Our task is to locate the biaxial strain in the (0001) plane that brings the in-plane stress of SnBi4Te7 (P-3m1) to 0.75 GPa, within 0.10 GPa, by means of LDA calculations in CP2K. Only the settings -1.5, -0.75, +0.75 and +1.5 % may be used for runs. Intermediate values are not accessible.

At −1.5 %, the initial run gives −1.12 GPa. Because more stretching needs more tensile stress, a result that is too low tells us on which side of the current setting to look. The next run uses −0.75 % and yields −0.53 GPa.

A straight line through the last two runs reaches the target at about +0.88 %. The nearest available setting is +0.75 %, which gives 0.53 GPa. The last step went in the right direction but not far enough, so we go further, to +1.5 %. This gives 1.04 GPa. The settings +0.75 % and +1.5 % are neighbours, and their results bracket the target of 0.75 GPa. Neither result, however, lies within the tolerance. The closer of the two is +0.75 %, with 0.53 GPa. A straight line between the two results reaches the target at about +1.07 %.